Tuning the mean nearest-neighbour distance of Ni3PtGe4 (P4/mmm) by pressure

Calculations with PBEsol in Quantum ESPRESSO are used to find a suitable pressure for Ni3PtGe4 (P4/mmm). The target is a mean nearest-neighbour distance of 2.5350 Å. The tolerance is 0.0030 Å. The available settings are limited to 0, 5, 10 and 15 GPa.

A first calculation is made at 0 GPa. It returns 2.5622 Å. The current value is too high. It is known that pressure usually brings the atoms closer together. The search therefore moves to 5 GPa, which gives 2.5369 Å. The target of 2.5350 Å is reached within the tolerance. The search stops after two runs.